FeAl2O4 (spinel): uniaxial stress against strain along [110] under uniaxial stress

This section determines, by MACE-MPA-0 calculations in MACE, the strain along [110] under uniaxial stress that brings the uniaxial stress of FeAl2O4 (spinel) to -4.1 GPa within 0.4 GPa. The set of permitted settings is restricted to -2, -1, +1 and +2 %.

The first run, at -1 %, gives -2.0 GPa. The setting -2 % is chosen next, since the value so far is too high and more stretching needs more tensile stress. The calculation at -2 % gives -4.1 GPa. The result lies within the tolerance, so the search ends here.